Si3PbC4 (P-43m): adjusting share of Pb replaced by Ge to reach a prescribed mean nearest-neighbour distance

Calculations with PET-MAD-S 1.6, performed in UPET 0.3.1, are used to determine the share of Pb replaced by Ge at which the mean nearest-neighbour distance of Si3PbC4 (P-43m) equals 1.902 Å to within 0.003 Å. Calculations are available only at the following settings: 0, 33.3, 66.7 and 100 %.

A first calculation is made at 33.3 % and returns 1.933 Å.

The value is too high. Since one run alone does not indicate the direction, a further calculation is performed at 100 %. It yields 1.902 Å.

This value satisfies the tolerance, and the search therefore ends.